Among 14 crystals that contain tungsten, we seek one with a formation energy of -1.5317 eV/atom (within 0.0900 eV/atom). Candidates are calculated singly, with PBEsol in VASP 6.6.1, until one meets this.

The candidates, with their known mean atomic mass, are listed in the following table.

```
candidate            mean atomic mass (u)
TiVWC2 (R3m)                         61.3
NbCrWN3 (R32)                        61.8
WTeO6 (P4/mmm)                       50.9
Cs2NbW2SbO12 (C2/m)                  57.8
HfWSi2Ge2 (C2)                       94.0
Pd3W3SiGe2 (P-6)                    116.0
K2AgWCl6 (Fm-3m)                     58.3
W3Mo (R-3m)                         161.9
TiAl3Co3W (P-4m2)                    61.2
TaW3CN3 (Cm)                         98.3
RbW2O6 (Fm-3m)                       61.0
Li4V2WMoO8 (P-1)                     33.6
W4Mo3N7 (P-6m2)                      80.1
TiW3 (Ama2)                         149.8
```

Since earlier results for crystals that contain tungsten show the formation energy mostly to be higher when the mean atomic mass is higher, the candidates are chosen with this in mind. For the first candidate, Pd3W3SiGe2, the formation energy comes out at -0.0581 eV/atom. Since the value exceeds the target, the next candidate should have a lower mean atomic mass. This is WTeO6, at 50.9 u, which yields -1.4916 eV/atom. This is the crystal that was sought, so the search stops after two runs.